**Finding the biaxial strain in the (0001) plane that gives W2Mo2Se3S5 (P3m1) a chosen mean nearest-neighbour distance**

At which biaxial strain in the (0001) plane does the mean nearest-neighbour distance of W2Mo2Se3S5 (P3m1) reach 2.4576 Å, within 0.0010 Å? We answer this with PET-MAD-S 1.6+D3(BJ) calculations in UPET. The calculations cover only the settings 0, +1.2, +2.4 and +3.6 %.

The first run, at 0 %, gives 2.4373 Å. So far the value is too low. Given that stretching a crystal usually moves its atoms apart, the search turns to +1.2 %, where the calculation yields 2.4472 Å. The last two runs, joined by a straight line, point to roughly +2.5 %. We choose +2.4 %, the nearest available setting, and find 2.4571 Å. With this value inside the tolerance, the search stops. It takes three runs in all.